BN (P6_3/mmc): finding the strain along [1-100] under uniaxial stress that gives the wanted band gap

Aim: find the strain along [1-100] under uniaxial stress at which BN (P6_3/mmc) has a band gap of 3.509 eV, within 0.009 eV. The runs use optB88-vdW in VASP. Only -3, -1.5, 0, +1.5 and +3 % are on offer as run settings.

Starting at 0 %, the result is 3.576 eV. That is too high, and one run does not show which way to go, so a second run is made at −3 %. It gives 3.629 eV. Drawing a straight line through the last two points puts the target near +3.8 %. We run the nearest available setting, +3 %, and get 3.441 eV. On a straight line through the last two results, the target would lie at about +0.8 %. The nearest setting to hand is +1.5 %. It gives 3.513 eV. That is within the tolerance of the target, so the search stops here after four runs.